# Matching a wanted volume per atom within crystals of space group R3 that contain oxygen

The goal is a crystal with a volume per atom of 8.844 Å³. A deviation of up to 0.200 Å³ is accepted. There are 8 crystals of space group R3 that contain oxygen to choose from. We calculate them one by one with PET-OMat-S in UPET 0.3.1. For all candidates, the mean atomic mass is known in advance. It is given below.

| candidate | mean atomic mass (u) |
|---|---|
| LaFeRu2O6 | 49.29 |
| AlGaIn2O6 | 42.23 |
| Pt3TeO6 | 80.88 |
| MnCuGe2O6 | 35.97 |
| Li7VO6 | 13.97 |
| Ti2MnSnO6 | 36.54 |
| Ag6WSiO8 | 61.70 |
| Ni3SO6 | 30.41 |

Earlier work on crystals of space group R3 that contain oxygen shows a trend. A higher mean atomic mass mostly comes with a larger volume per atom. The next candidate is chosen with this in mind.

1. The first candidate is AlGaIn2O6. Its volume per atom comes out at 11.037 Å³.
2. The value exceeds the target. A lower mean atomic mass is called for. Ni3SO6 has 30.41 u and gives 9.379 Å³.
3. The result is too high. We turn to a lower mean atomic mass and choose Li7VO6 (13.97 u). It yields 8.846 Å³.

This crystal meets the target of 8.844 Å³. No more candidates need testing.